Calculations with PBEsol in ABINIT were used to find the biaxial strain in the (0001) plane at which the in-plane stress of CaPbF4 (R-3m) came to -2.1 GPa, to within 0.2 GPa. Runs were available for -2, -1, +1 and +2 %, and only for these.

The first run, at +2 %, gave 2.0 GPa. The result up to this point was too high, and more stretching needs more tensile stress. The search accordingly moved to +1 %, where the value was 1.0 GPa.

A linear estimate from the last two runs put the target at about -2.1 %. The run was made at -2 %, the closest setting available, and gave -2.2 GPa. With this the target of -2.1 GPa was met within the tolerance, and the search stopped.